For Si7Ge (C2/m), the biaxial strain in the (010) plane is sought at which the volume per atom equals 20.16 Å³ within a tolerance of 0.05 Å³. The calculations are done with r2SCAN in VASP. A run may be performed at each of the settings -1.5, -0.75, 0, +0.75 and +1.5 %, but at no other setting.

At 0 %, the first calculation yields 20.40 Å³.
It is known that stretching a crystal usually gives it more volume. As the value so far is too high, the next setting lies on the side this indicates, and the run at -1.5 % gives 19.94 Å³.
Taking the last two runs and assuming a straight line, the target is expected near -0.78 %. The nearest possible setting is -0.75 %, and it gives 20.17 Å³.
This is within the tolerance, and the search ends here.

For reference, all runs are collected in the following table in the sequence in which they were made.

| strain (%) | volume per atom (Å³) |
|---|---|
| 0 | 20.40 |
| -1.5 | 19.94 |
| -0.75 | 20.17 |